Goal: a volume per atom of 11.73 Å³ for Sc2SiGeO7 (Cm), within 0.02 Å³, set by biaxial strain in the (001) plane. All runs are PBEsol calculations in the unnamed plane-wave code. Calculations can be set up at -1.6, -0.8, 0, +0.8 and +1.6 % and at no other settings.

Starting at 0 % gives 11.90 Å³. The current value is too high, and stretching a crystal usually gives it more volume. The search therefore moves to −0.8 %. The result there is 11.81 Å³. A linear estimate from the last two runs puts the target at about −1.51 %. The run at −1.6 %, the closest setting, gives 11.72 Å³. That meets the target within the tolerance. The search stops here after three runs.